Which of 9 crystals of space group I-4m2 that contain tin has a formation energy of 0.129 eV/atom, within 0.010 eV/atom? To find out, the formation energy is calculated with PET-OMAD-S in UPET, one candidate at a time.

The following table lists the volume per atom of the candidates, known from earlier calculations.

```
candidate	volume per atom (Å³)
SnAs2Te4	28.941
SnBiSbTe4	32.952
Si2Sn	24.373
SnSb2Te4	32.240
Si4SnC5	11.329
YSnSbS4	24.047
SiGe4Sn	24.040
Ge3Sn5C2	22.764
SnBi2Te4	33.920
```

A pattern from earlier results for crystals of space group I-4m2 that contain tin helps here: those whose volume per atom is larger mostly have a formation energy that is lower.

We begin with SnSb2Te4. Its formation energy comes out as -0.069 eV/atom.

The value is below the target, so the next choice is SnAs2Te4, with a smaller volume per atom of 28.941 Å³, and it gives 0.027 eV/atom.

A straight line through the last two results puts the target at a volume per atom of about 25.436 Å³. Of the crystals left, Si2Sn comes nearest, at 24.373 Å³, and gives 0.130 eV/atom.

The value lies within the tolerance, which makes this crystal the answer to the search.